Screening crystals of space group Cm by effective electron mass

The aim is to find, among 9 crystals of space group Cm, one whose effective electron mass comes to 0.35 mₑ, within 0.03 mₑ. I ran PBEsol in VASP for one candidate at a time.

Here are the candidates with their band gap, as found in earlier calculations:

```
candidate,band gap (eV)
Mg5PbSe4S2,1.480
KLiMoO4,4.023
Al2In3N5,0.691
Mg5Zn3Se4S4,1.808
ZrSnPb2Se6,0.613
YScAl4N6,2.529
Al5GaSb4P2,0.431
ZnCd5Te3Se3,0.329
Mg2ZnHgTe4,0.875
```

In my earlier results for crystals of space group Cm, those with a larger band gap mostly also have a larger effective electron mass. I used this to guide the choice, but only within crystals of space group Cm. First I calculated ZrSnPb2Se6 and got 0.51 mₑ. That is too high, so I moved to a crystal with a smaller band gap: ZnCd5Te3Se3, at 0.329 eV. It gave 0.05 mₑ. From a linear estimate through the last two results, the target lies near a band gap of 0.514 eV. The closest remaining candidate is Al5GaSb4P2, at 0.431 eV. It gave 0.26 mₑ. The search ended with no crystal found. From the rule I followed and the values collected so far, I expected the band gap of the wanted crystal to fall between 0.431 eV and 0.613 eV. No candidate left untried has a band gap in that interval. Of the crystals I did compute, Al5GaSb4P2 came closest, with 0.26 mₑ.